# Finding the biaxial strain in the (111) plane that gives ZrPdSn (half-Heusler) a target strain normal to the plane

At which biaxial strain in the (111) plane does the strain normal to the plane of ZrPdSn (half-Heusler) reach 1.154 %, within 0.100 %? I answer this with PBE calculations in the unnamed code. Runs were possible only at -1.5, -0.75, +0.75 and +1.5 %, so the answer is limited to these settings.

At +0.75 %, the first result is -0.558 %. Because a crystal that is stretched in a plane usually gets thinner across it and the current value is too low, the next setting to try is -1.5 %. It gives 1.173 %. That is close enough to 1.154 %: -1.5 % gives 1.173 %. I needed two runs.